Adjusting the biaxial strain in the (100) plane to set the band gap of Sb2Se3 (Pnma)

We sought the biaxial strain in the (100) plane at which Sb2Se3 (Pnma) had a band gap of 0.93 eV, within 0.01 eV, and answered the question with r2SCAN+D4 in VASP. The calculations started from structures that had already been relaxed with HSE06+D3. Only the settings -3, -2, -1 and 0 % were open to calculation.

The search began at 0 %, where the value came out at 1.13 eV. The first run used the extreme setting at one end of the available range, and its value was already too high. Only settings on one side of it could therefore bring the value down, and the next run used -2 %, which gave 1.05 eV.

The last step had gone the right way but not far enough, so the next run went further, to -3 %, and gave 0.93 eV. Since the value was within the tolerance, the search concluded, having required three runs in all.

The runs described above are listed in the table below in the order in which they were carried out.

| strain (%) | band gap (eV) |
|---|---|
| 0 | 1.13 |
| -2 | 1.05 |
| -3 | 0.93 |